# Tuning the band gap of SnSeS (P3m1) through the number of layers

Our question concerns SnSeS (P3m1): what number of layers brings its band gap to 0.6 eV, give or take 0.1 eV? To find out, we run PBE+D3(BJ) calculations in CP2K 2026.2. You are limited to the settings 1, 2, 3 and 5 layers, and no runs can be made at values in between.

We begin with a run at 5 layers, which gives 0.2 eV. Run one took an extreme setting and fell short. Settings on one side are all that is left. Trying 3 layers gives 0.6 eV. Since the value now falls within the tolerance, no further runs are needed, and the search finishes after two runs.